At which pressure does the lattice parameter c of TaNbC2 (P-3m1) reach 8.722 Å, within 0.006 Å? This is answered here by calculations with PBEsol in VASP 6.6.1. For reference, the available settings are 0, 4, 8, 12 and 16 GPa, and no others.

At 4 GPa, the first calculation yields 8.760 Å. A value that is too high calls for a change of setting, and pressure usually shortens the lattice parameters. The next choice is 8 GPa, with a result of 8.726 Å. The result meets the target within the tolerance, which ends the search after two runs.